Matching a required maximum atomic spin moment among crystals of space group Amm2 that contain boron

The search covers 10 crystals of space group Amm2 that contain boron for a maximum atomic spin moment of 0.97 μB ± 0.04 μB. Each candidate is calculated separately with PBEsol in VASP 6.6.1.

For each candidate, the mean nearest-neighbour distance is available from earlier calculations. The values are as follows.

| candidate | mean nearest-neighbour distance (Å) |
|---|---|
| Fe3CoNi4B4 | 2.099 |
| MnFe2Ni3B6 | 1.953 |
| FeCoNi6B4 | 2.101 |
| FeNiB2 | 1.951 |
| FeCo3Ni4B4 | 2.091 |
| Fe2Ni3IrB6 | 1.962 |
| FeCo2NiB4 | 1.946 |
| FePtB2 | 2.015 |
| Co4NiPt3B4 | 2.118 |
| CrFe2B3 | 1.957 |

Among crystals of space group Amm2 that contain boron, a larger mean nearest-neighbour distance has mostly gone with a larger maximum atomic spin moment in earlier results. The search uses this to choose candidates.

The search starts with Fe3CoNi4B4: maximum atomic spin moment is 1.71 μB.

The value is too high. Fe2Ni3IrB6, whose mean nearest-neighbour distance is smaller at 1.962 Å, gives 1.19 μB.

To bring the value down, FeCo2NiB4 (mean nearest-neighbour distance 1.946 Å, so smaller) is tried: 0.46 μB.

Linear estimate: mean nearest-neighbour distance near 1.957 Å. The nearest remaining candidate, CrFe2B3 at 1.957 Å, gives 1.61 μB.

The last two results, joined by a straight line, point to a mean nearest-neighbour distance of about 1.951 Å. Next is FeNiB2 (1.951 Å): 0.95 μB.

This is close enough to 0.97 μB. The crystal sought has been found after five runs.